# Worked exercise: setting the strain normal to the plane of TaNbRu2 (P4/mmm) through the biaxial strain in the (001) plane

The exercise asked at which biaxial strain in the (001) plane the strain normal to the plane of TaNbRu2 (P4/mmm) reached 2.1 %, within 0.2 %. Calculations with PBEsol in VASP were used to answer it. Runs could be carried out only at -1.6, -0.8, +0.8 and +1.6 %, so the search was restricted to these settings.

Starting at +1.6 %, we found −1.8 %. Given a value that was too low, and given that a crystal that is stretched in a plane usually gets thinner across it, the search moved to −0.8 %. The calculation returned 1.0 %. The linear estimate from the last two runs was about −1.74 %. The closest setting available was −1.6 %, and it gave 2.1 %. This fell within the tolerance, so the search was complete after three runs.